## Searching crystals that contain aluminium for a chosen formation energy

This search runs through 9 crystals that contain aluminium, one PBEsol calculation in SIESTA at a time, until a formation energy of −3.284 eV/atom, within 0.100 eV/atom, turns up. The following table collects the mean nearest-neighbour distance of each candidate, as known from earlier calculations.

| candidate | structure | mean nearest-neighbour distance (Å) |
|---|---|---|
| Zn4Al7Ga | R3m | 2.58 |
| Al2SbP | R3m | 2.46 |
| LuAlO3 | P2_1/m | 1.98 |
| Al2B4P3N3 | Cm | 1.66 |
| ScAl3O6 | Cm | 1.88 |
| TiTa2Al9 | C2/m | 2.70 |
| AlP | WC type | 2.55 |
| Li2TiAl | Heusler | 2.67 |
| Al3Ga3As5P | P3m1 | 2.44 |

Among crystals that contain aluminium, a larger mean nearest-neighbour distance mostly goes with a higher formation energy, according to earlier results. The search uses this to pick its next candidate.

TiTa2Al9 goes first, with a formation energy of −0.361 eV/atom.

That is too high, so we pick a crystal with a smaller mean nearest-neighbour distance: ScAl3O6, with 1.88 Å. It gives −3.258 eV/atom.

With that, the search finds its crystal and ends.